Using PBE0 in VASP, we calculate the band gap of 11 crystals of space group R-3 that contain oxygen, one at a time, until we find one at 8.46 eV within 0.09 eV. All calculations start from crystal structures relaxed with PBEsol.

The mean atomic mass of the candidates is already available and is listed here.

```
candidate,mean atomic mass (u)
Al3GaO6,24.7
MgGeO3,29.0
Sr2LaTaO6,59.1
TiZnO3,32.2
AlGaO3,28.9
Sr2ScTaO6,49.7
CaTi4P6O24,22.9
CdTiO3,41.7
Sr2TaBiO6,66.1
Sr2TaAlO6,47.9
Al2O3,20.4
```

We can use what earlier results tell us about crystals of space group R-3 that contain oxygen. In these, the ones with a higher mean atomic mass mostly have a smaller band gap, and this steers the search. The first candidate is Sr2TaBiO6, and its band gap comes out at 4.19 eV. The result is below the target. We therefore move to a lower mean atomic mass and try Al2O3 (20.4 u), which gives 8.50 eV. That makes this crystal the one we wanted, and the search is done.